Which of 14 crystals of space group I4/mmm has a Debye temperature of 366.8 K, to within 10.0 K? To answer this, the Debye temperature is calculated candidate by candidate with PBEsol, using the unnamed plane-wave code.

For each candidate, the mean nearest-neighbour distance is already known from previous calculations, as the table shows.

```
candidate  mean nearest-neighbour distance (Å)
HfTa3C4                                  2.233
TiMo8                                    2.694
Ta8Pt                                    2.814
ThAl8Fe4                                 2.587
ZrPt8                                    2.779
Pt3Re                                    2.732
Hf2Nb2C3                                 2.204
Fe3Co5                                   2.470
V7Cu                                     2.516
NbAl5Ni2                                 2.492
Ta8Co                                    2.756
Nb2Mo3                                   2.731
BaCu2S2                                  2.533
WGe2                                     2.675
```

Since earlier results for crystals of space group I4/mmm show a lower Debye temperature mostly accompanying a larger mean nearest-neighbour distance, this relation serves as a guide in the search. As the first candidate we take WGe2. Its Debye temperature comes out at 461.5 K. The result is above the target, so we continue with Ta8Pt, a candidate with a larger mean nearest-neighbour distance (2.814 Å), and obtain 279.8 K. The straight line through the last two results hits the target near 2.747 Å in mean nearest-neighbour distance. Of the crystals left, Ta8Co is nearest, with 2.756 Å. It comes out at 271.8 K. Contrary to the guiding rule, Ta8Co moved the result away from the target, indicating that more than the mean nearest-neighbour distance is involved. We continue with the remaining candidates. To raise the value toward the target, a crystal with a smaller mean nearest-neighbour distance is chosen next: Nb2Mo3, at 2.731 Å, which gives 414.4 K. Since the result lies above the target, we turn to a crystal with a larger mean nearest-neighbour distance, namely Pt3Re at 2.732 Å. It gives 363.5 K. The crystal therefore matches the target within the tolerance and is the one the search was looking for.